The task is to find the biaxial strain in the (110) plane at which the density of NiSi2 (fluorite) reaches 4.885 g/cm³, within 0.006 g/cm³. LDA calculations in SIESTA provide the answer. The available runs cover 0, +0.75, +1.5 and +2.25 % and no settings in between.

We start at +0.75 % and obtain 4.926 g/cm³. The current result is too high, and stretching a crystal usually lowers its density. The search therefore tries +2.25 % next and obtains 4.844 g/cm³. The straight line through the two latest runs hits the target at about +1.50 %. We take +1.5 %, the nearest setting, and obtain 4.885 g/cm³. This lies within the tolerance around the target of 4.885 g/cm³, so the search stops after three runs.